Here we search 12 crystals that contain magnesium for a transverse speed of sound of 4.28 km/s, to within 0.10 km/s. Each candidate is calculated in turn with r2SCAN, using VASP 6.6.1. The table below shows each candidate's mean nearest-neighbour distance, as found in earlier calculations.

```
candidate          mean nearest-neighbour distance (Å)
MgF2 (rutile)                                     1.97
MgGa2O4 (spinel)                                  1.98
Mg3GaAs (Pm-3m)                                   2.69
MgH2 (rutile)                                     1.93
MgZrN2 (P3m1)                                     2.08
Mg2TeSe (R3m)                                     2.63
MgHg2Te2S (P3m1)                                  2.65
Mg3P (Cu3Au type)                                 2.98
BaMgSi (P4/nmm)                                   3.03
Mg4Se3S (P-43m)                                   2.51
CaMgInAgSe4 (I-4)                                 2.62
Mg3GaN (Pm-3m)                                    2.30
```

Earlier results for crystals that contain magnesium show that those with a larger mean nearest-neighbour distance mostly have a lower transverse speed of sound, which helps guide the choice.

We start with BaMgSi. Its transverse speed of sound comes out at 2.64 km/s. The result is below the target. Moving to a smaller mean nearest-neighbour distance, we try Mg4Se3S (2.51 Å), which gives 2.49 km/s. The result for Mg4Se3S moved away from the target, against the rule of thumb, so mean nearest-neighbour distance is not all that counts. The search goes on. Since the value falls short, we turn to MgH2, with a smaller mean nearest-neighbour distance of 1.93 Å. The result is 5.13 km/s. A linear estimate from the last two results points to a mean nearest-neighbour distance of about 2.12 Å. The closest remaining candidate is MgZrN2 (2.08 Å), which gives 4.00 km/s. The last two results, taken on a straight line, suggest a mean nearest-neighbour distance of roughly 2.04 Å. Nearest to that among the rest is MgGa2O4 (1.98 Å), giving 4.09 km/s. Too low, so the next pick has a smaller mean nearest-neighbour distance. That is MgF2, at 1.97 Å, and it comes out at 4.21 km/s. This is the crystal we were looking for, found after six runs.